A series of PBEsol calculations with GPAW was used to identify the biaxial strain in the (11-20) plane at which the mean nearest-neighbour distance of SiGe (R-3m) comes to 2.361 Å, within 0.001 Å. Calculations are available only at the following settings: -1.5, -1, -0.5 and 0 %.

An initial calculation at 0 % yields 2.377 Å. It is known that stretching a crystal usually moves its atoms apart. As the value so far was too high, the search moved to −0.5 %, where the result was 2.369 Å. Drawing a straight line through the two most recent runs gives an estimate of about −1.00 %. The nearest setting available is −1 %, which yields 2.361 Å. With the target of 2.361 Å reproduced within the tolerance, the search is complete.